Using HSEsol in VASP, we calculate the band gap of 12 crystals that contain oxygen one by one until a value of 5.900 eV, within 0.100 eV, turns up. All structures used here come from a prior relaxation with PBE. The mean atomic mass of each candidate is already known and listed below:

| candidate | mean atomic mass (u) |
|---|---|
| TiO2 (Pbcn) | 27 |
| ScAlO3 (R-3) | 24 |
| ScAl2GaO6 (R3) | 26 |
| AlInO3 (Cm) | 38 |
| ScBi3O6 (P-3m1) | 77 |
| CsLiCrO4 (F-43m) | 37 |
| Zr2GeO6 (C222) | 39 |
| BaTi2PbO6 (Pmm2) | 54 |
| K2GeO3 (C2/c) | 33 |
| CdNiSi2O6 (C2/c) | 32 |
| BaSrTi2O6 (Pm) | 42 |
| Ba3HfO5 (I4/mcm) | 74 |

Among crystals that contain oxygen, a higher mean atomic mass has mostly gone with a smaller band gap in earlier results, and this guides which candidate we try.

The calculation for TiO2, our first candidate, gives a band gap of 4.068 eV. The result is below the target, which points to a crystal with a lower mean atomic mass. For ScAlO3, with a mean atomic mass of 24 u, the value obtained is 6.180 eV. That result is too high, so a crystal with a higher mean atomic mass comes next: ScAl2GaO6, whose mean atomic mass is 26 u. It gives 5.884 eV. The value is within the tolerance, so the search ends with this crystal after three runs.